## Finding the pressure that gives Hf3Se5S (P3m1) a chosen lattice parameter c

We ask at which pressure the lattice parameter c of Hf3Se5S (P3m1) reaches 17.77 Å, within 0.04 Å, and answer with PBE+D3(BJ) calculations in VASP. We treat the settings as a discrete list: 0, 1, 2 and 4 GPa. A run at any value outside this list is not possible.

Our first setting is 0 GPa. It gives 18.08 Å.

So far the result is too high. We know that pressure usually shortens the lattice parameters. This points us to 1 GPa, and the run there gives 17.78 Å. This is within the tolerance, so the search stops here.